Searching crystals of space group P4/mmm for a given formation energy

In this exercise we search among 9 crystals of space group P4/mmm for one whose formation energy is -0.4200 eV/atom within 0.0700 eV/atom. Each candidate is calculated in turn with PBE+D3 in CP2K 2026.2. For each candidate, the volume per atom has been calculated before, and we gather these values in the table below.

```json
[
  {"candidate": "K4HI3", "volume per atom (Å³)": 40.7},
  {"candidate": "Cs2BaPbCl6", "volume per atom (Å³)": 40.4},
  {"candidate": "MgCuPBr", "volume per atom (Å³)": 18.8},
  {"candidate": "Cs2BaPbI6", "volume per atom (Å³)": 55.3},
  {"candidate": "LaLuSn6", "volume per atom (Å³)": 26.7},
  {"candidate": "GaAlN2", "volume per atom (Å³)": 9.0},
  {"candidate": "GaAlSb2", "volume per atom (Å³)": 23.9},
  {"candidate": "Cs2BaPbBr6", "volume per atom (Å³)": 45.9},
  {"candidate": "K3HI2", "volume per atom (Å³)": 43.0}
]
```

Earlier results for crystals of space group P4/mmm show that volume per atom and formation energy mostly move in opposite directions, so that a larger volume per atom tends to go with a smaller value of formation energy. We use this to guide the choice among the candidates.

1. The search opens with K4HI3, whose formation energy is -1.2980 eV/atom.
2. That falls short, so we pick a candidate with a smaller volume per atom, namely GaAlSb2 (23.9 Å³), which yields 0.0315 eV/atom.
3. A straight line through the last two results puts the target at a volume per atom of about 29.6 Å³. Of the candidates left, LaLuSn6 comes nearest with 26.7 Å³, and it gives -0.4435 eV/atom.

This crystal is therefore the one we were looking for.